This search targets a volume per atom of 12.925 Å³, within 0.006 Å³, for Hf2TiNbO8 (Cm), varying the strain along [001] under uniaxial stress. All runs use PBEsol in VASP. Calculations are available only at the following settings: -2.4, -1.2, 0, +1.2 and +2.4 %.

The first run, at 0 %, gives 12.977 Å³. It is known that stretching a crystal usually gives it more volume. As the value was too high, the search moved to -1.2 %, and the result was 12.944 Å³. A linear estimate based on the last two runs points to about -1.9 %, and the nearest available setting, -2.4 %, yields 12.913 Å³. The search ends without a match. The settings -2.4 % and -1.2 % are adjacent, and their results bracket the target of 12.925 Å³, yet both fall outside the tolerance. The closest result, 12.913 Å³, belongs to -2.4 %. A straight line between the two results meets the target at approximately -1.9 %.